To find a work function of 6.029 eV within 0.040 eV among 12 sheets that contain niobium, candidates are calculated one at a time with r2SCAN+D3(BJ) in the unnamed plane-wave code.

The mean nearest-neighbour distance of each candidate, known from earlier calculations, is listed below.

```
candidate,form,mean nearest-neighbour distance (Å)
NbSnS4,2 layers,2.4744
Nb2PdSe2S4,2 layers,2.4261
Ta3NbS8,3 layers,2.4646
Nb2W2MoS10,2 layers,2.4111
HfTaNb2S8,2 layers,2.4683
ZrHf2Nb2S10,2 layers,2.5034
NbS2,4 layers,2.4729
TiNbSe,2 layers,2.6488
Nb3ReSe8,2 layers,2.5589
NbSnSeS3,2 layers,2.4758
NbW2S6,single layer,2.4116
NbMoS4,2 layers,2.4194
```

The choice uses the trend found earlier for sheets that contain niobium: a larger mean nearest-neighbour distance mostly comes with a smaller work function.

The search begins with Ta3NbS8, with a work function of 5.271 eV. Being too low, the result calls for a smaller mean nearest-neighbour distance. Nb2W2MoS10, with 2.4111 Å, gives 6.033 eV. This crystal matches the target of 6.029 eV within tolerance and is the one sought, found after two runs.